Which of these 15 crystals with the antifluorite structure reaches a minimum optical phonon frequency of 74 cm⁻¹, within 10 cm⁻¹? We find out by running PET-MAD-S 1.6 in UPET on one candidate after another. Here is the volume per atom for each candidate, taken from earlier calculations.

```
candidate  volume per atom (Å³)
Li2O                        8.0
Cd2Pt                      21.7
Li2S                       15.3
Mg2Sb                      26.8
Mg2Sn                      25.6
Rb2Te                      51.6
Ga2Au                      18.8
Li2Te                      22.8
Hf2Pd                      21.8
Mg2Pd                      20.7
In2Pb                      33.0
Ti2Ni                      16.3
Zn2Si                      16.9
Zn2Ge                      17.8
Li2Se                      17.9
```

We can use a trend from earlier results. For crystals with the antifluorite structure, the minimum optical phonon frequency is mostly lower where the volume per atom is larger.

Our first calculation, for Ti2Ni, gives 205 cm⁻¹. Above the target, so we choose Mg2Sb, whose volume per atom of 26.8 Å³ is larger, and obtain 180 cm⁻¹. The value is too high. Going to a larger volume per atom, the next candidate is In2Pb at 33.0 Å³, giving 72 cm⁻¹. That matches 74 cm⁻¹ within the tolerance, so this crystal is our answer.